### The density of Ti2SN2 (Cmc2_1) as a function of pressure: locating a target value

The aim here is to find the pressure at which the density of Ti2SN2 (Cmc2_1) comes to 3.074 g/cm³, within 0.040 g/cm³. Each step is a PET-MAD-S 1.6 calculation run in UPET 0.3.1. Calculations are available only at 0, 2, 4 and 8 GPa, so the answer has to be one of these settings.

At 0 GPa, the starting point, the result is 2.809 g/cm³.

Because pressure raises the density and the current value is too low, the search moves to 2 GPa. The result there is 2.948 g/cm³.

A linear estimate based on the last two results gives about 3.8 GPa. The closest setting available is 4 GPa, and there the result is 3.078 g/cm³.

That is close enough to 3.074 g/cm³, and the search stops after three runs.